### Target mean nearest-neighbour distance for Nb2AsP (Pmm2): search over the thickness of a film with (100) faces

At which thickness of a film with (100) faces does the mean nearest-neighbour distance of Nb2AsP (Pmm2) reach 2.502 Å, within 0.002 Å? We answer this with PBEsol calculations in GPAW. Only the settings 5.1, 8.4, 11.8 and 15.2 Å can be used.

At 5.1 Å, the first run gives 2.489 Å. The first run was at an end of the available range, and the result came out too low. This leaves settings on one side only. The next choice is 11.8 Å, which gives 2.513 Å.

Between 5.1 Å and 11.8 Å the result crosses the target. At 8.4 Å it is 2.503 Å. The target is met within the tolerance, and the search is complete.